The question is which of 11 crystals that contain aluminium has a band gap of 3.464 eV, within 0.200 eV. The band gap is calculated for one candidate at a time with PBEsol in CP2K. For the structures themselves, a relaxation with PBE was done first, and these calculations start from it. The mean atomic mass is already known for every candidate, as listed below.

```
candidate    structure  mean atomic mass (u)
YSc2Al2InN6         C2                    36
KAlMo2O8         P-3m1                    32
Al5CuW2         P4/mmm                    71
ScAlN2              C2                    25
TaAl3O7           Cmmm                    34
Al2CoCu          P-6m2                    44
NbAl7Rh3W         P312                    65
ScAlGaN3          I4mm                    31
SrZrAl2O6          R32                    33
MgZrAl2O6          R32                    27
NbAlFe2        Heusler                    58
```

To choose the next candidate, it helps that for crystals that contain aluminium a higher mean atomic mass has mostly gone with a smaller band gap in earlier results.

I started with KAlMo2O8, whose band gap comes out as 3.838 eV. Too high, so the next choice is YSc2Al2InN6, whose mean atomic mass is higher at 36 u. The result is 1.418 eV. A straight line through the last two results puts the target at a mean atomic mass of about 33 u. Of the remaining candidates, SrZrAl2O6 is closest, at 33 u, and it gives 3.502 eV. This crystal matches the target within tolerance, which ends the search.